This entry seeks, among 13 crystals of space group Pnnm, one with a mean nearest-neighbour distance of 2.38 Å, within 0.02 Å. The mean nearest-neighbour distance is calculated for one candidate at a time with PBE in Quantum ESPRESSO. The table lists the candidates with their known mean atomic masses.

| candidate | mean atomic mass (u) |
|---|---|
| OsAs2 | 113 |
| RuB4 | 29 |
| RuAs2 | 84 |
| RuSb2 | 115 |
| FeTe2 | 104 |
| CaCl2 | 37 |
| PtGe2 | 113 |
| La4S3N2 | 76 |
| RuP2 | 54 |
| FeSe2 | 71 |
| RuTe2 | 119 |
| ZrMoN2 | 54 |
| CoTe2 | 105 |

For crystals of space group Pnnm, earlier results show that the mean nearest-neighbour distance is mostly larger where the mean atomic mass is higher. This rule guides which candidate comes next.

OsAs2 comes first. Its mean nearest-neighbour distance is 2.47 Å.

With the result too high, CoTe2 is chosen for its lower mean atomic mass of 105 u. It returns 2.60 Å.

With CoTe2, the result moves the wrong way, which shows that mean atomic mass alone does not decide the outcome. With the result too high, FeSe2 is chosen for its lower mean atomic mass of 71 u. It returns 2.37 Å.

That value meets the target of 2.38 Å, so this crystal is the one looked for.